## The lattice parameter a of LiZn (R-3m) as a function of pressure: locating a target value

We look for the pressure that brings the lattice parameter a of LiZn (R-3m) to 2.649 Å, allowing a tolerance of 0.005 Å. The calculations use PBEsol in VASP. Since calculations could be done at 0, 1.5, 3 and 6 GPa only, the question must be answered among these values.

The search opens with a run at 0 GPa, which gives 2.699 Å. With the value too high, the relevant fact is that pressure usually shortens the lattice parameters. Accordingly the next run uses 1.5 GPa, giving 2.670 Å. From a straight line through the two latest points, the target should lie at roughly 2.6 GPa. A run at 3 GPa, the nearest setting to this, yields 2.646 Å. This lies within the tolerance, so 2.649 Å counts as reached after three runs in total.